A search was made for the biaxial strain in the (11-20) plane that brought the maximum zone-centre phonon frequency without LO shift of ScAlN2 (R-3m) to 655.7 cm⁻¹, within 2.0 cm⁻¹, using calculations with vdW-DF-cx in SIESTA. Runs were possible only at the following settings: -1, 0, +1 and +2 %.

The first run, at 0 %, gave 680.8 cm⁻¹.
The value was above the target. To establish the direction of change, a second run was made at +2 %, and it gave 654.8 cm⁻¹.
This value satisfied the tolerance set for the target, and the search finished after two runs in total.
Interpolated between the runs, a value of exactly 655.7 cm⁻¹ corresponded to about +1.93 %.